We looked for the strain along [111] under uniaxial stress at which the maximum zone-centre phonon frequency without LO shift of Ga3AlN4 (P-43m) comes to 680.50 cm⁻¹, allowing a tolerance of 0.60 cm⁻¹. Each run used PBE in VASP 6.6.1. Calculations are available only at the following settings: -1, -0.5, 0, +0.5 and +1 %.

The search begins at 0 %, which gives 675.38 cm⁻¹. Too low so far, and one point is not enough to choose a direction. The second run, at +1 %, gives 672.59 cm⁻¹.

That moved away from the target. Going the other way, to -0.5 %, gives 680.35 cm⁻¹. That meets the target within the tolerance, which ends the search after three runs.